**Crystals that contain molybdenum: which one has the wanted density**

The question is which of 11 crystals that contain molybdenum has a density of 8.358 g/cm³, within 0.200 g/cm³. The density is calculated with MACE-MPA-0 in MACE 0.3.16, one candidate at a time. The table below gives the known mean atomic mass of every candidate.

| candidate | structure | mean atomic mass (u) |
|---|---|---|
| WMoO6 | Amm2 | 46.97 |
| TaMoCN | R3m | 75.73 |
| TaMo2 | Cmcm | 124.28 |
| CoMo2 | fluorite | 83.61 |
| AlCoMo2 | F-43m | 69.45 |
| W5Mo2 | C2/m | 158.73 |
| VWMoSi6 | Fmm2 | 55.47 |
| Mn5Ir2Mo | Amm2 | 94.39 |
| MoSi | P2_13 | 62.02 |
| Nb3MoN4 | Pm-3m | 53.84 |
| TaCo8NiMo2 | Pmm2 | 75.25 |

For crystals that contain molybdenum, earlier data link mean atomic mass and density. A higher mean atomic mass mostly comes with a higher density. The search follows this link. The first candidate is CoMo2. Its density comes out as 8.976 g/cm³. The value exceeds the target. The search moves to a lower mean atomic mass. TaMoCN has 75.73 u and gives 11.695 g/cm³. This goes against the rule of thumb. TaMoCN moved the result away from the target. Factors other than the mean atomic mass play a part. Since the value is too high, Nb3MoN4 is chosen for its lower mean atomic mass of 53.84 u. Its result is 8.159 g/cm³. This crystal reaches 8.358 g/cm³ within the tolerance. The search stops here.